## Choosing among films with (001) faces to match a set electron affinity

The question here is which of 16 films with (001) faces has an electron affinity of 3.619 eV, to within 0.100 eV. We calculate the electron affinity for one candidate at a time with HSEsol in VASP 6.6.1. For the structures, we used geometries relaxed with PBEsol.

From previous calculations, the band gap of each candidate is as follows.

```
candidate       crystal structure                     film  band gap (eV)
BaH2(001)                    Pnma                    3.9 Å            3.3
LiCl(001)               rock salt                   12.7 Å            7.1
HfGeO4(001)                  P2/c                    7.4 Å            4.3
AlGaCu2O4(001)               Pnnm                    7.3 Å            2.4
TaInO4(001)                  P2/c                    5.2 Å            4.4
Mg4Sb2O(001)               I4/mmm                   21.6 Å            0.3
TaAlTeO3(001)                   –  10 Å, Te at the surface            0.6
SnPb2S3(001)                 Immm                   12.4 Å            1.0
SrS(001)                        –  15 Å, Sr at the surface            3.3
Sr3Pb2S5(001)                   –  15 Å, Pb at the surface            1.9
SiGe(001)                    Pmma         22.2 Å, H-capped            1.3
HfTiO4(001)                  P2/c                   10.1 Å            3.7
SnTe(001)               rock salt                   15.7 Å            0.5
SnF2(001)              P2_12_12_1                   16.3 Å            4.3
Sr3Zn2S5(001)                   –  15 Å, Zn at the surface            1.0
TiO2(001)                P4_2/mnm                    5.9 Å            4.2
```

For films with (001) faces, previous results suggest that the electron affinity is usually smaller when the band gap is larger. This steers the search.

A first calculation, for Mg4Sb2O(001), yields an electron affinity of 4.357 eV. The result is too high. Choosing a larger band gap, we take SiGe(001), whose band gap is 1.3 eV, and get 3.635 eV. That matches the target of 3.619 eV, and the search stops after two runs.